The question is at which strain along [0001] under uniaxial stress the uniaxial stress of Sn3Te2S (P-3m1) reaches −0.22 GPa, within 0.05 GPa. We answer it with SevenNet-0 calculations in SevenNet. The set of possible runs is limited to -2, -1, +1 and +2 %.

At +2 %, the first calculation comes out at 0.63 GPa.

The current value is too high. It is known that more stretching needs more tensile stress. Following that, the next setting is +1 %, with a result of 0.30 GPa.

If we draw a straight line through the last two runs, it reaches the target at about −0.6 %. The nearest setting we can use is −1 %, and that gives −0.23 GPa.

Since this is within the tolerance of the target value, there is no need for another run.